We want the biaxial strain in the (001) plane that brings the volume per atom of Nb2CrWN4 (Amm2) to 9.791 Å³, with a tolerance of 0.030 Å³. To find it, we run calculations with PBEsol in VASP at several settings. The available settings are limited to -2, -1, 0, +1 and +2 %.

We start at 0 %. The result is 9.919 Å³. With the result too high, we use a piece of physics: stretching a crystal usually gives it more volume. That puts the next setting at -2 %, and the calculation gives 9.637 Å³. A straight line through the last two runs reaches the target at about -0.9 %. The nearest available setting is -1 %, and it gives 9.777 Å³. This is within the tolerance, so the search ends here.